Strain along [001] under uniaxial stress as a means of setting the volume per atom of Ba2AgSi3 (Fddd)

The aim is to find the strain along [001] under uniaxial stress that brings the volume per atom of Ba2AgSi3 (Fddd) to 26.967 Å³ with a tolerance of 0.040 Å³. Calculations are carried out at the PBE level in VASP. No settings other than -2.4, -1.2, 0, +1.2 and +2.4 % were included in the calculations.

An initial run at 0 % yields 26.774 Å³.

The result to date is too low. It is established that stretching a crystal usually gives it more volume, so the search continues with +1.2 %, for which a value of 26.993 Å³ is obtained.

The target is reproduced within the tolerance, and the search terminates at this point.